# A target Debye temperature and where to find it among crystals of three elements

Which of these 13 crystals of three elements has a Debye temperature of 147.54 K, within 10.00 K? The Debye temperature is calculated for one candidate at a time with PW91 in SIESTA 5.4.2.

For reference, the table below gives the mean nearest-neighbour distance of the candidates, taken from earlier calculations.

| candidate | structure | mean nearest-neighbour distance (Å) |
|---|---|---|
| Al4As3P | Cm | 2.444 |
| KMgP | P4/nmm | 2.916 |
| Li2MgPb | P6_3/mmc | 2.885 |
| LiNbO3 | R3c | 1.936 |
| Mg2CdSb2 | P-3m1 | 2.938 |
| Cd2SeS | R3m | 2.598 |
| ZnCd2Se3 | I-4m2 | 2.598 |
| MgSnN2 | R3m | 2.082 |
| AlInO3 | R-3c | 1.968 |
| LuIn2Ge | P4/mmm | 3.066 |
| TlBiTe2 | R-3m | 3.256 |
| TaInO2 | P-6m2 | 2.211 |
| MgHg2N2 | P-3m1 | 2.326 |

Earlier results for crystals of three elements show that those with a larger mean nearest-neighbour distance mostly have a lower Debye temperature. We use this to choose the next candidate. For Li2MgPb, the first candidate, the calculation gives 247.80 K. The last result sits above the target. Next comes TlBiTe2, with its larger mean nearest-neighbour distance of 3.256 Å, and it gives 150.98 K. This is the one. No further candidates are needed.